Finding the biaxial strain in the (001) plane that gives ZnGa2Se4 (Ama2) a chosen density

This section determines the biaxial strain in the (001) plane that brings the density of ZnGa2Se4 (Ama2) to 5.276 g/cm³ within 0.006 g/cm³. The calculations use PBEsol in Quantum ESPRESSO. We can run the calculation only at -1, -0.5, 0, +0.5 and +1 %.

At 0 %, the starting point, the calculation yields 5.251 g/cm³. So far the value is too low. Given that stretching a crystal usually lowers its density, the search turns to -1 %, where the calculation yields 5.305 g/cm³. The last two runs, joined by a straight line, point to roughly -0.46 %. We choose -0.5 %, the nearest available setting, and find 5.279 g/cm³. This meets the target 5.276 g/cm³ within the tolerance and ends the search after three runs.